Searching among films that contain aluminium for a chosen band gap

Here we search among 10 films that contain aluminium for a crystal with a band gap of 1.363 eV, give or take 0.060 eV. Each candidate is calculated separately with PBE in GPAW. For each candidate we also know the mean nearest-neighbour distance from previous calculations. These values are collected in the following table.

| candidate | crystal structure | film | mean nearest-neighbour distance (Å) |
|---|---|---|---|
| AlPd3Ge2(001) | – | 10 Å, Al at the surface | 2.4983 |
| AlIn5N6(10-10) | P31m | 15.8 Å | 2.0484 |
| Al6CuPt2(10-10) | P-3m1 | 10.8 Å | 2.4976 |
| AlAgSeS(010) | Cc | 8.3 Å | 2.3722 |
| AlGeAsSe(110) | P4/mmm | 11.0 Å | 2.5939 |
| ZnAl4Pd(100) | I422 | 12.4 Å | 2.5682 |
| Sc2AlN3(10-10) | P-3m1 | 10.8 Å | 2.0368 |
| YAl3N4(11-20) | P3m1 | 4.9 Å | 1.8977 |
| InAlN2(11-20) | P3m1 | 6.7 Å | 1.9176 |
| Ba2AlAs(010) | Amm2 | 7.6 Å | 3.0243 |

Earlier work on films that contain aluminium shows a trend that helps here, since a larger mean nearest-neighbour distance tends to come with a smaller band gap. Following this trend, we can pick the next candidate more sensibly.

1. Our first choice is ZnAl4Pd(100). Its band gap turns out to be 0.000 eV.
2. To bring the value up toward the target, we pick a crystal with a smaller mean nearest-neighbour distance, namely YAl3N4(11-20) with 1.8977 Å. It yields 1.571 eV.
3. From a linear estimate based on the last two results, the target lies at a mean nearest-neighbour distance of about 1.9865 Å. Among those left, Sc2AlN3(10-10) is nearest (2.0368 Å) and gives 0.957 eV.
4. A linear estimate from the last two results gives a mean nearest-neighbour distance of about 1.9448 Å. The closest remaining candidate is InAlN2(11-20), at 1.9176 Å. The result is 1.109 eV.

This is where the search finishes, and it finishes without finding the crystal we wanted. From what we have learned so far, and following the rule behind the search, its mean nearest-neighbour distance ought to fall between 1.8977 Å and 1.9176 Å. None of the remaining candidates has a mean nearest-neighbour distance in that interval, so no further runs are needed. For reference, the best result came from YAl3N4(11-20), at 1.571 eV.